# Determination of the biaxial strain in the (001) plane that gives Li2FeTe2 (P-4m2) the required mean nearest-neighbour distance

At which biaxial strain in the (001) plane does Li2FeTe2 (P-4m2) attain a mean nearest-neighbour distance of 2.7276 Å, within a tolerance of 0.0008 Å? Calculations with PBE in GPAW are used to answer this. Runs can be carried out at -1, -0.5, 0, +0.5 and +1 % only.

A first calculation is carried out at 0 %. It gives 2.7258 Å. With the value too low, the relation that stretching a crystal usually moves its atoms apart determines the side on which to continue. The run at +0.5 % returns 2.7296 Å. No available setting reproduces 2.7276 Å within the tolerance. The neighbouring settings 0 % and +0.5 % bracket the target, and the better of them, 0 %, gives 2.7258 Å. A straight line through both results reaches the target at approximately +0.24 %.